## A crystal with the wanted formation energy among crystals of three elements

I search 13 crystals of three elements for a formation energy of -0.88 eV/atom, within 0.08 eV/atom. Each candidate gets its own PBE+U calculation in VASP. Earlier calculations give the volume per atom for each candidate, listed below.

\begin{tabular}{lr}
\hline
candidate & volume per atom (Å³) \\
\hline
V4Tl3O8 (Pmmn) & 14.96 \\
Gd4Ir9Si5 (R-3m) & 16.99 \\
Mn2TlO4 (Pnma) & 13.64 \\
BaGd2Te4 (Pnma) & 36.88 \\
Sr5Cr5O14 (P-3m1) & 13.58 \\
Mn4OF6 (Ccce) & 12.58 \\
Gd2MgNi2 (P4/mbm) & 20.81 \\
V2In3O9 (P2\_1) & 12.71 \\
La3Co2O7 (Cmcm) & 13.08 \\
LuNi2F8 (I-42m) & 11.71 \\
VGa3O6 (R3) & 10.29 \\
Cr2Te2O9 (Fdd2) & 13.66 \\
Co3SiO5 (Pmn2\_1) & 10.98 \\
\hline
\end{tabular}

I let earlier results for crystals of three elements guide the choice. In those, the formation energy is mostly higher where the volume per atom is larger. Mn2TlO4 goes first, at -1.69 eV/atom. Since the result lies below the target, I pick Gd2MgNi2, whose volume per atom is larger at 20.81 Å³. It gives -0.33 eV/atom. A straight line through the last two results puts the target at a volume per atom of about 17.91 Å³. Of the crystals left, Gd4Ir9Si5 comes nearest (16.99 Å³), and it gives -0.93 eV/atom. So the answer is Gd4Ir9Si5, with -0.93 eV/atom.